# Tuning the band gap of Ga3InAs3P (Pm) by share of Ga replaced by Al

The aim was to find the share of Ga replaced by Al at which the band gap of Ga3InAs3P (Pm) reached 0.822 eV, within 0.040 eV. This was done with r2SCAN calculations in VASP. Runs could be performed only at 0, 33.3, 66.7 and 100 %.

The search began at 100 %, which gave 1.536 eV. Since the first run was at the limit of the range and gave too high a value, every remaining candidate lay on one side of it. The following run used 33.3 % and returned 1.204 eV. Since the last step had not gone far enough, the search continued in the same direction to 0 %, which gave 0.806 eV. The search was therefore finished, having reached 0.822 eV within the tolerance. An interpolation between the runs placed exactly 0.822 eV at about 1.3 %.